## Finding a crystal with a given band gap among crystals that contain zinc

This search covers 14 crystals that contain zinc. The target band gap is 1.961 eV, with a tolerance of 0.100 eV. One candidate at a time is calculated with PBEsol, using Quantum ESPRESSO.

For each candidate, earlier calculations provide the mean nearest-neighbour distance. The table collects these values.

```
candidate            mean nearest-neighbour distance (Å)
MgZn3Hg2Te6 (Cm)                                  2.6872
ZnIn2SiO6 (P4/mmm)                                1.9458
ZnHgSnSe2S2 (C2)                                  2.4099
ZnGa2Te4 (I-4)                                    2.6349
ZnHg6Te6Se (R3m)                                  2.7600
Zn2SiO4 (spinel)                                  1.7893
LiZn5O3F5 (R3m)                                   1.9764
Zn3PbTe4 (P-43m)                                  2.7175
MgZnO2 (I-42d)                                    1.9705
Zn3Hg2SeS4 (Imm2)                                 2.3845
Mg2Zn2CdO5 (Imm2)                                 1.9898
Hf3Zn2Au (P-3m1)                                  2.8351
Zn2Al2GaInO8 (C2/m)                               1.9546
MgZn4Te3Se2 (I-4m2)                               2.5588
```

Earlier results for crystals that contain zinc help here. In them, mean nearest-neighbour distance and band gap mostly move in opposite directions. The choice of candidate follows from this.

The search begins with Zn3Hg2SeS4, which gives 0.427 eV.

Since the result is too low, the next candidate has a smaller mean nearest-neighbour distance. It is Zn2SiO4, whose mean nearest-neighbour distance is 1.7893 Å. The calculation gives 2.548 eV.

The last two results define a straight line. That line reaches the target at a mean nearest-neighbour distance of about 1.9540 Å. Of the candidates left, Zn2Al2GaInO8 is nearest (1.9546 Å). It yields 2.472 eV.

The result is too high. The search moves to a larger mean nearest-neighbour distance. The next candidate is Mg2Zn2CdO5, at 1.9898 Å. It yields 1.144 eV.

This is below the target. A smaller mean nearest-neighbour distance should help. MgZnO2 has a mean nearest-neighbour distance of 1.9705 Å, and its result is 1.962 eV.

The value for MgZnO2 is 1.962 eV. This meets the target of 1.961 eV.